# Finding the share of Ni replaced by Pd that gives ScNiSb (half-Heusler) a chosen Debye temperature

We look for the share of Ni replaced by Pd at which ScNiSb (half-Heusler) has a Debye temperature of 338.8 K, within 4.0 K, using PET-OMAD-S in UPET. Runs are possible only at the following settings: 0, 25, 50, 75 and 100 %.

Starting at 25 %, we get 356.4 K. The result lies too high. A single run shows no direction, so we add one at 0 %, giving 381.2 K.

A straight line through the two latest results hits the target at about 43 %. The closest setting is 50 %, with a result of 339.9 K. This meets the target of 338.8 K within the tolerance, so no further runs are needed. In total the search took three runs.